The task: find the uniaxial strain along y at which Li (bcc) has a volume per atom of 19.8 Å³, to within 0.1 Å³. We compute with r2SCAN in the unnamed plane-wave code. Runs are possible at -5.68, -1.11, -0.74 and 0 %, and at no other setting.

At 0 %, the first calculation yields 21.0 Å³. The current result is too high. We use the fact that stretching a crystal usually gives it more volume and choose −1.11 % as the next setting. This run gives 20.8 Å³. Through the last two results, a straight line hits the target near −6.66 %. At −5.68 %, the nearest setting we can use, we get 19.8 Å³. The result meets the target 19.8 Å³ within the tolerance, and we stop here after three runs.